Which of the films that contain carbon has the wanted ionisation energy

Here the question is which of 10 films that contain carbon gives an ionisation energy of 2.2 eV. A deviation of 0.1 eV is allowed. The ionisation energy is calculated candidate by candidate, using r2SCAN in the unnamed plane-wave code. The table below shows the mean nearest-neighbour distance for each candidate. These values come from earlier calculations.

| candidate | crystal structure | film | mean nearest-neighbour distance (Å) |
|---|---|---|---|
| YCN(010) | C2/m | 3.7 Å | 1.6037 |
| Si3Ge2SnC2(11-20) | P3m1 | 3.6 Å | 2.0153 |
| K2PtC2(11-20) | P-3m1 | 10.2 Å | 2.0280 |
| Al4C3(11-20) | R-3m | 8.3 Å | 1.9537 |
| Al2CS(11-20) | R3m | 8.7 Å | 1.9984 |
| MgCN2(11-20) | P6_3/mmc | 8.1 Å | 1.4450 |
| Zr2TaSiC4(11-20) | P3m1 | 6.8 Å | 1.9954 |
| Na5LiC6(010) | Imm2 | 12.1 Å | 1.8759 |
| CaC2(001) | I4/mmm | 15.8 Å | 1.6859 |
| SiC2(11-20) | P3m1 | 5.9 Å | 1.6141 |

Earlier results for films that contain carbon show a trend. Those with a larger mean nearest-neighbour distance mostly have a lower ionisation energy. This guides the choice. The first candidate is Zr2TaSiC4(11-20). Its ionisation energy comes out at 3.4 eV. This lies above the target. A larger mean nearest-neighbour distance should help. K2PtC2(11-20) is taken next, with a mean nearest-neighbour distance of 2.0280 Å. The result is 2.2 eV. The value lies within the tolerance. The crystal we wanted has been found.